The study searches 8 films that contain gallium for one with a surface energy of 0.58 J/m², within 0.04 J/m². We compute the surface energy for one candidate after another, using PBEsol in VASP.

Earlier calculations give the mean nearest-neighbour distance of each candidate, as the table lists.

| candidate | crystal structure | film | mean nearest-neighbour distance (Å) |
|---|---|---|---|
| Sc2AlGa3N6(10-10) | P31m | 14.8 Å | 1.93 |
| GaIn2SbAs2(010) | Cm | 8.6 Å | 2.54 |
| AlGa5N6(10-10) | P31m | 14.3 Å | 1.90 |
| Al2Ga3As2P3(100) | Imm2 | 7.8 Å | 2.36 |
| GaIn2As2P(010) | Imm2 | 8.3 Å | 2.50 |
| AlGa3AsP3(11-20) | R3m | 9.7 Å | 2.35 |
| GaP(10-10) | wurtzite | 13.3 Å | 2.32 |
| Al2GaSb3(100) | Imm2 | 8.7 Å | 2.65 |

Earlier results for films that contain gallium show that those with a larger mean nearest-neighbour distance mostly have a lower surface energy. This guides the choice of candidates.

AlGa5N6(10-10) comes first and gives 1.89 J/m². Too high. The next candidate, Al2GaSb3(100), has a larger mean nearest-neighbour distance (2.65 Å) and yields 0.60 J/m². The search therefore ends with this crystal after two runs.